Which of 13 crystals that contain aluminium had a band gap of 0.63 eV, within 0.10 eV? To find out, we calculated the band gap of one candidate at a time, using RPBE in VASP 6.6.1.

Before starting, we collected the mean nearest-neighbour distance of every candidate from earlier calculations, as shown in the following table.

| candidate | mean nearest-neighbour distance (Å) |
|---|---|
| ScZnAlC2 (P-4m2) | 2.24 |
| AlBN2 (P-4m2) | 1.71 |
| Al3NiN (Pm-3m) | 2.13 |
| Al2O3 (R3m) | 1.89 |
| LaAlO3 (I4/mcm) | 2.06 |
| Al2Sn (P6_222) | 2.99 |
| Al3In (I4/mmm) | 3.02 |
| Al2PtIr (P4/mmm) | 2.65 |
| ScAl2InN4 (R3m) | 2.17 |
| Ti2NbAl5 (P4/mmm) | 2.81 |
| AlGaO3 (R-3) | 1.91 |
| AlCu (CsCl type) | 2.62 |
| Al2GaInSb4 (P-4m2) | 2.75 |

We used a trend seen in earlier results for crystals that contain aluminium: those with a larger mean nearest-neighbour distance mostly had a smaller band gap. This guided which candidate we picked.

Our first calculation was for Al2GaInSb4, which gave 0.20 eV. The last value was too low, so we looked for a smaller mean nearest-neighbour distance. With 2.62 Å, AlCu fit, and it gave 0.00 eV. The calculation for AlCu moved away from the target. This went against the rule of thumb, so the mean nearest-neighbour distance did not tell the whole story. The search continued. Since the value was too low, the next candidate needed a smaller mean nearest-neighbour distance. We took ScZnAlC2 (2.24 Å), which gave 0.61 eV. The value lay within the tolerance, so this crystal was the one, and the search was complete after three runs.